### Searching over biaxial strain in the (001) plane for a target volume per atom in CaMgZn4As4 (P2/m)

Here we search for one setting. What biaxial strain in the (001) plane brings the volume per atom of CaMgZn4As4 (P2/m) to 18.6 Å³? We accept any result within 0.1 Å³. The runs use the unnamed code with PBEsol. Our choice is limited to -3.6, -2.4, -1.2 and 0 %. Any other setting is outside what we can compute.

Run one, at 0 %, gives 19.6 Å³.

Physics tells us that stretching a crystal usually gives it more volume. The value is too high, so we step to −2.4 %. The result is 18.9 Å³.

Draw a straight line through the last two runs. It reaches the target at about −3.4 %. The nearest available setting is −3.6 %. It gives 18.6 Å³.

That is within the tolerance, so the search ends.